This search looked among 9 crystals of space group Cmcm for one with a formation energy of −2.49 eV/atom, within 0.09 eV/atom. Candidates were calculated one after another using PBE in SIESTA.

The volume per atom of each candidate was known from earlier calculations and is listed below.

```
candidate  volume per atom (Å³)
SrMg2                    31.698
NaCrF3                   12.706
Li2ZnGe                  16.622
ScRe2SiC                 15.145
ScHf3N                   18.631
SrZrO3                   14.254
TiSi2                    14.454
LaAu                     27.490
WO3                      14.420
```

For crystals of space group Cmcm, earlier results indicated that the formation energy is mostly higher where the volume per atom is larger. This was used to pick candidates. The search began with ScHf3N, whose formation energy came out as −0.77 eV/atom. The result was above the target, and the next candidate was chosen with a smaller volume per atom. This was NaCrF3 (12.706 Å³), which gave −2.53 eV/atom. The value was within the tolerance, so this crystal was taken as the result of the search.